We look for the share of Al replaced by Ga that brings the volume per atom of AlBN2 (P3m1) to 8.221 Å³ within 0.020 Å³, calculating with PBEsol in VASP 6.6.1. Calculations are available only at the following settings: 0, 33.3, 66.7 and 100 %.

Starting at 33.3 %, the result is 8.316 Å³. The value lies above the target, and a single point does not tell the direction, so we try 0 % next and obtain 8.210 Å³. The deviation from the target is now within the tolerance. The search therefore ends after two runs.